**Screening crystals that contain indium by Young's modulus**

Among 16 crystals that contain indium, one with a Young's modulus of 320 GPa is sought, within 10 GPa. The Young's modulus comes from PBE runs in VASP, one candidate after the other.

Earlier calculations give the volume per atom of each candidate:

```
candidate      structure  volume per atom (Å³)
ScInN2              Pmmn                12.295
Ga2InSb3          P6_3mc                32.201
AlGa2In3N6          P31m                13.683
Sc4InN5             I4/m                11.840
LuInN2            P4/mmm                13.298
Ga5InAs3P3          P3m1                23.179
InN            NiAs type                13.445
Al2InAs3            Imm2                25.344
Sc4GaIn            P-6m2                21.978
In2PN             Pmc2_1                20.757
AlInPd      half-Heusler                20.095
In2Cd       antifluorite                28.663
AlInAs2             P3m1                26.411
Sc2InCuO4          P-6m2                13.945
Sc4InN5             Immm                11.843
InP          zinc blende                26.447
```

For crystals that contain indium, earlier results link a larger volume per atom to a lower Young's modulus in most cases, which helps pick the next candidate.

First: Ga2InSb3. Result: 58 GPa.

Below the target. Sc2InCuO4 has a smaller volume per atom, 13.945 Å³, and gives 138 GPa.

The last result is too low. A smaller volume per atom points to Sc4InN5 (I4/m) (11.840 Å³), which gives 321 GPa.

The result lies within the tolerance, so this is the crystal being sought.